At which share of Ac replaced by La does the lattice parameter a of Ac (fcc) reach 5.381 Å, within 0.020 Å? We answer this with calculations using r2SCAN in VASP 6.6.1. One practical point before we go on: calculations can be done only at 0, 25, 75 and 100 %.

Our first run is at 25 %. It gives 5.605 Å. This value is above the target. With only one run, we cannot yet tell which direction helps, so we try 0 % next and get 5.704 Å.

A linear estimate based on the last two runs points to about 82 %. At 75 %, the nearest available setting, the result is 5.394 Å. We have hit the target of 5.381 Å closely enough, so no more runs are needed. In total the search took three runs.

For an overview, the following table collects all the runs in the order they were carried out.

```
share replaced (%),a (Å)
25,5.605
0,5.704
75,5.394
```